# Search over share of S replaced by O for a target linear thermal expansion coefficient at 300 K in ZnS (zinc blende)

The question for this part of the work was at what share of S replaced by O the linear thermal expansion coefficient at 300 K of ZnS (zinc blende) comes to 5.5 ×10⁻⁶/K, within 0.1 ×10⁻⁶/K. We answered it with PET-OMAD-S calculations in UPET. Our runs are restricted to 0, 25, 50, 75 and 100 %, which means any answer must come from among these points.

We began at 75 % and obtained 4.7 ×10⁻⁶/K.

The result lay too low. To learn which way to move, we ran a second calculation at 50 %, giving 5.4 ×10⁻⁶/K. This lies within the tolerance, so the search ended here after two runs.